Tuning the density of states near the Fermi level of BaCaRuO4 (I4mm) by biaxial strain in the (001) plane

The aim of this series is to determine at which biaxial strain in the (001) plane the density of states near the Fermi level of BaCaRuO4 (I4mm) reaches 0.434 states/eV per atom, within 0.006 states/eV per atom. Calculations with AM05 in SIESTA 5.4.2 are used to answer this. The geometries were not relaxed in the present calculations. They had been relaxed earlier with PBEsol. The available settings are limited to -3, -2, -1 and 0 %, and calculations at intermediate values are not possible.

The initial run was made at -2 % and produced 0.445 states/eV per atom. As the value is too high and the direction of the dependence is not yet known, a second run followed at 0 %, with the result 0.512 states/eV per atom. The last step went in the wrong direction, so the next run was made on the other side, at -3 %. It gave 0.416 states/eV per atom. The available settings do not permit a result within the tolerance. The results for -3 % and -2 %, which are adjacent, bracket the target of 0.434 states/eV per atom without either falling inside the tolerance. The setting -2 % comes nearest, with 0.445 states/eV per atom, and linear interpolation gives an estimate of about -2.4 % for the target.